The aim is to find, among 11 crystals that contain lead, one whose band gap equals 4.21 eV within 0.10 eV. Candidates are calculated one at a time with HSE06@PBE, using GPAW. All structures used here were relaxed beforehand with PBE.

The mean atomic mass, known beforehand for all candidates, is given in the table below.

| candidate | structure | mean atomic mass (u) |
|---|---|---|
| Cs2BaPbBr6 | P4/mmm | 109.0 |
| NaPb2IO6 | Fm-3m | 66.0 |
| Pb6Te3Se2S | C2 | 151.3 |
| Pb6SeS5 | P2/m | 123.5 |
| HfPbO3 | P4mm | 86.7 |
| PbF2 | fluorite | 81.7 |
| Ba2ZrPbO6 | Fm-3m | 66.9 |
| TaAlPb2O6 | Pmm2 | 71.8 |
| CaAl4PbTe8 | P422 | 98.3 |
| NbPb2AsO6 | Amm2 | 67.8 |
| ZnPbSe2 | P3m1 | 107.6 |

The choice of candidates follows a trend from earlier results for crystals that contain lead: a higher mean atomic mass mostly comes with a smaller band gap.

We start with TaAlPb2O6, which gives 3.02 eV. Since the result falls short of the target, the next candidate has a lower mean atomic mass. This is NaPb2IO6 (66.0 u), which gives 4.22 eV. With a result matching 4.21 eV, this crystal is the one sought, identified after two runs.